Screening crystals that contain iodine for a wanted formation energy

The task is to pick, from 12 crystals that contain iodine, a crystal whose formation energy is −0.209 eV/atom, within 0.050 eV/atom. The formation energy is computed with PBEsol in VASP 6.6.1, one candidate after another. The volume per atom values below come from earlier calculations, one for each candidate.

```
candidate  structure  volume per atom (Å³)
Sr2IN           R-3m                26.168
CaMgAsI         Pmm2                35.749
Cd2PI            R3m                30.868
CsICl2          R-3m                34.335
FeSbI         Pmn2_1                21.169
Ag5I2N          R-3m                21.464
Cu2IBr           R3m                24.098
Cu2HgI4        P-42m                32.109
AgHgI2          P3m1                37.864
Rb2CdICl3       Immm                35.439
Cs2LuAgI6      Fm-3m                40.858
CsInI4          Cmmm                49.833
```

In crystals that contain iodine, the volume per atom and formation energy have tended to move in opposite directions in earlier results: a larger volume per atom mostly means a lower formation energy. That guides the search.

The first candidate is Rb2CdICl3, with a formation energy of −1.488 eV/atom.

That is too low, so the next candidate should have a smaller volume per atom: FeSbI, with 21.169 Å³. It gives −0.093 eV/atom.

Drawing a straight line through the last two points, the target corresponds to a volume per atom near 22.356 Å³. The nearest remaining crystal is Ag5I2N (21.464 Å³), which gives 0.329 eV/atom.

Against the trend, Ag5I2N ends up further from the target. That means the volume per atom does not account for everything. Since the result is too high, I moved to a crystal with a larger volume per atom, namely Cd2PI (30.868 Å³), which gives −0.255 eV/atom.

With this result the crystal counts as a match for −0.209 eV/atom, and no further candidates need to be checked.